Which of the 12 crystals of three elements reaches a density of 2.570 g/cm³, within 0.300 g/cm³, follows from calculations with PBEsol in the unnamed code, run for one candidate at a time.

The candidates and their known mean atomic masses are as follows.

| candidate | structure | mean atomic mass (u) |
|---|---|---|
| Ta2GeSn | P3m1 | 138.31 |
| ZnCN2 | R-3m | 26.35 |
| Ca2Mn2O5 | Pbam | 30.00 |
| Mg6Se5S | P3m1 | 47.73 |
| CaLa2Se4 | I-42d | 90.54 |
| IrWGe2 | Heusler | 130.33 |
| Ti3TaMn4 | Fmmm | 68.04 |
| Cd4Te3Se | P-4m2 | 113.93 |
| Sn3Se2S | C2/m | 91.02 |
| LaVMo2 | P2/m | 95.44 |
| DyMn2Si2 | I4/mmm | 65.71 |
| Mg5CdS6 | Cm | 35.52 |

Earlier results for crystals of three elements show that those with a higher mean atomic mass mostly have a higher density. This guides the choice of candidates.

The first candidate is CaLa2Se4. Its density is 5.954 g/cm³. The result exceeds the target. The search moves to a lower mean atomic mass and takes Mg6Se5S (47.73 u), which gives 3.105 g/cm³. A straight line through the last two results reaches the target at a mean atomic mass near 39.69 u. Nearest among those left is Mg5CdS6 (35.52 u), with a result of 2.577 g/cm³. This crystal meets the target of 2.570 g/cm³, so no further candidate follows.